To find the biaxial strain in the (001) plane at which the mean nearest-neighbour distance of Na3ClO (Pm-3m) comes to 2.440 Å (within 0.001 Å), I ran PBEsol calculations in GPAW. The available runs are at 0, +0.5, +1 and +1.5 %, and computing at any other setting was not possible.

Starting at 0 %, the result is 2.429 Å. Given that stretching a crystal usually moves its atoms apart and that the result is too low, +0.5 % is next. That run returned 2.433 Å.

Linearly, the last two runs point to about +1.38 %. I used +1.5 %, the nearest setting, and got 2.440 Å. That is within tolerance of the target, so the search stops here.